For AlP (wurtzite), the question is what thickness of a film with (10-10) faces gives an ionisation energy of 5.66 eV, within 0.01 eV. Runs at different settings were calculated in SIESTA with LDA. Calculations can only be carried out at the following settings: 6.7, 10, 13.4 and 16.7 Å.

The value at 6.7 Å, the first setting tried, is 5.72 eV. Since the first result was too high and it came from the setting at the very end of the range, the search had to move in the only direction left. This led to 13.4 Å, which gave 5.64 eV. The results at 6.7 Å and 13.4 Å are on either side of the target. The next run is therefore at 10 Å, between them, and gives 5.66 eV. This result is close enough to the target of 5.66 eV, and the search stops after three runs.